This section shows how the biaxial strain in the (0001) plane needed for a band gap of 0.511 eV in Sb2TeSe2 (R-3m) can be found by calculation. We accept a deviation of 0.007 eV and use r2SCAN+rVV10 in VASP. Only the settings -2, -1, 0, +1 and +2 % are available for the calculations.

A first calculation is made at 0 %. The result is 0.554 eV. So far the result is too high. To find out which direction lowers it, we try -2 % and obtain 0.604 eV. If we draw a straight line through the last two runs, it meets the target at roughly +1.7 %. We therefore take the nearest available setting, +2 %, and obtain 0.456 eV. Since the results at 0 % and +2 % enclose the target, the next run is at +1 %, between the two. The result is 0.508 eV. The value agrees with the target of 0.511 eV within the tolerance, which concludes the search after four runs.